Among 10 films with (010) faces that contain gallium, one with a work function of 3.93 eV within 0.04 eV is sought. Candidates are calculated one after the other with PBEsol using GPAW. For each candidate, the mean nearest-neighbour distance has been determined in previous calculations, as summarised in the table below.

| candidate | crystal structure | film | mean nearest-neighbour distance (Å) |
|---|---|---|---|
| Ga3SbAs2(010) | Imm2 | 6.2 Å | 2.50 |
| Al3Ga2(010) | Immm | 10.3 Å | 2.80 |
| Ca2GaSn(010) | Amm2 | 9.1 Å | 2.90 |
| ZrGa2(010) | Cmmm | 12.8 Å | 2.77 |
| SrAl2Ga2(010) | Imm2 | 8.9 Å | 2.75 |
| Ga(010) | Cmce | 3.8 Å | 2.63 |
| Al2Ga3Sb4As(010) | Cm | 6.4 Å | 2.58 |
| Zn2Al2Ga(010) | – | 14 Å, Ga at the surface | 2.78 |
| AlGa2Sb3(010) | Imm2 | 6.5 Å | 2.65 |
| Al2GaInTe3Se(010) | Immm | 14.6 Å | 2.81 |

For films with (010) faces that contain gallium, previous results suggest that the mean nearest-neighbour distance and the work function tend to move in opposite directions: those with a larger mean nearest-neighbour distance mostly have a smaller work function. This serves as a guide in the present search. The first candidate is Zn2Al2Ga(010), with a work function of 4.24 eV. Since the result exceeds the target, the next candidate is chosen with a larger mean nearest-neighbour distance. This is Al2GaInTe3Se(010), with a mean nearest-neighbour distance of 2.81 Å, and its calculation yields 4.12 eV. A straight line through the last two results places the target at a mean nearest-neighbour distance of about 2.86 Å. Of the remaining candidates, Ca2GaSn(010) comes nearest, with 2.90 Å, and it gives 3.03 eV. After three runs, the search ends without a match. The results so far, read together with the rule that guided the search, place the wanted crystal at a mean nearest-neighbour distance between 2.81 Å and 2.90 Å. However, none of the remaining candidates falls within this interval. The closest result was that of Al2GaInTe3Se(010), at 4.12 eV, against a target of 3.93 eV.